Task: set the number of layers so that the minimum direct gap of HfS2 (CdI2 type) is 1.92 eV, within 0.01 eV. Method: PBE+D3(BJ). Program: GPAW 26.7.0. Runs are possible only at 1, 2, 3 and 4 layers.

The first run, at 1 layer, gives 2.06 eV.

Run 1 was at an end of the available range. The value was too high. The search continues on the one remaining side. Setting 2 layers gives 2.01 eV.

Not far enough yet. Going further, to 3 layers, gives 1.92 eV.

The result is close enough to the target. No further run is needed.